Finding the share of S replaced by Te that gives S (P3_121) a chosen density

The share of S replaced by Te is varied until the density of S (P3_121) comes to 2.2 g/cm³, within 0.2 g/cm³. The runs use PBE+D3(BJ) in VASP 6.6.1. Only 0, 33.3, 66.7 and 100 % are possible as settings for the runs.

The search starts at 33.3 %. The result is 4.3 g/cm³. The value is too high. With only one run the direction is unknown, so the next run is at 0 %. It gives 2.2 g/cm³. This is within the tolerance, and the search ends after two runs.